Question: at which strain along [001] under uniaxial stress does the band gap of TaPb2AsO6 (Amm2) reach 0.540 eV, within 0.020 eV? Calculations with PBEsol in VASP answer it. The accessible settings are limited to -2, -1, 0, +1 and +2 %.

Starting at +2 %, the result is 0.870 eV. With the first run at the edge of the range already too high, the remaining candidates all lie on one side. The next is +1 %, with 0.762 eV. A linear estimate from the last two runs gives about -1.1 %. The next run uses the nearest setting, -1 %, and gives 0.550 eV. This lies within the tolerance of the target, so no further run is needed. Total: three runs.